Cu7AgO4 (C2/m): volume per atom against biaxial strain in the (001) plane

For Cu7AgO4 (C2/m), the volume per atom should be 13.818 Å³, within 0.007 Å³. Which biaxial strain in the (001) plane gives this? PET-OMat-S calculations in UPET are used to find out. We can run the calculation at 0, +1.5, +3 and +4.5 % only.

The first run is at 0 %. It gives 13.754 Å³.

The value so far is too low. We know that stretching a crystal usually gives it more volume. So the next setting is +1.5 %. It gives 13.814 Å³.

This meets the target 13.818 Å³. No further runs are needed.